Find, among 14 crystals of space group P4/mmm, one with an effective electron mass of 0.30 mₑ within 0.01 mₑ. Each candidate is calculated in turn with r2SCAN in VASP.

Below, band gap for each candidate, taken from earlier calculations.

| candidate | band gap (eV) |
|---|---|
| YMgNO | 1.6 |
| Cs2ZnPbBr6 | 1.4 |
| KMg4As2P | 1.5 |
| CsMg4P3 | 1.8 |
| Ba4Sn5PbO15 | 1.7 |
| Mg2TeS | 1.5 |
| KNaTa2O6 | 2.7 |
| Mg2ScTaO6 | 1.7 |
| YMg2TaO6 | 1.0 |
| CsScNb2O7 | 1.5 |
| CsSnBr2Cl | 0.7 |
| NaLaAsI | 0.5 |
| Sc5InN6 | 0.5 |
| CsSnIBr2 | 0.5 |

Use the trend found earlier for crystals of space group P4/mmm: a larger band gap mostly means a larger effective electron mass. We start with Cs2ZnPbBr6: 0.36 mₑ. To bring the value down, we choose a smaller band gap. YMg2TaO6 has 1.0 eV and gives 0.30 mₑ. Its value matches 0.30 mₑ within the tolerance, so this is the crystal looked for.